Search over 11 films that contain platinum for a density of states near the Fermi level of 0.747 states/eV per atom, within 0.040 states/eV per atom. Method: PBE. Program: CP2K 2026.2. One candidate per run.

The table below gives the mean nearest-neighbour distance of every candidate. These values come from earlier calculations.

| candidate | crystal structure | film | mean nearest-neighbour distance (Å) |
|---|---|---|---|
| PtTe2(10-10) | – | 10 Å, Te at the surface | 2.70 |
| CoPtSi4(101) | P4/mmm | 12.8 Å | 2.35 |
| NiPtSi(110) | I-4m2 | 7.8 Å | 2.37 |
| Pd2Pt3(100) | – | 8 Å, Pd at the surface | 2.71 |
| NiPtSi2(100) | Pmn2_1 | 7.0 Å | 2.33 |
| PdPtGe2(010) | Pmn2_1 | 17.4 Å | 2.53 |
| TiAl3Pt(001) | – | 10 Å, Pt at the surface | 2.62 |
| CoNi2PtSi2Ge2(001) | – | 9 Å, Pt at the surface | 2.37 |
| AuPdPt3(100) | – | 8 Å, Au at the surface | 2.71 |
| CoPtSi2(001) | P2_1 | 9.4 Å | 2.35 |
| Pt2Si(100) | I4/mmm | 6.0 Å | 2.45 |

Earlier results for films that contain platinum show that a larger mean nearest-neighbour distance mostly goes with a higher density of states near the Fermi level. This guides the choice.

NiPtSi(110) is calculated first. It gives 0.556 states/eV per atom. This is too low. The next candidate is Pt2Si(100), whose mean nearest-neighbour distance is larger, at 2.45 Å. It gives 0.388 states/eV per atom. The rule of thumb fails for Pt2Si(100). Its result lies further from the target. Other things than the mean nearest-neighbour distance matter too. Search continues. To bring the value up, a candidate with a larger mean nearest-neighbour distance was needed. The choice was PdPtGe2(010), at 2.53 Å, and its result was 0.386 states/eV per atom. For PdPtGe2(010), the value moved the wrong way. The mean nearest-neighbour distance is not the only factor. The search goes on. To bring the value up, the next candidate needed a larger mean nearest-neighbour distance, so I took TiAl3Pt(001) (2.62 Å), which gave 0.753 states/eV per atom. This crystal meets the target. Done.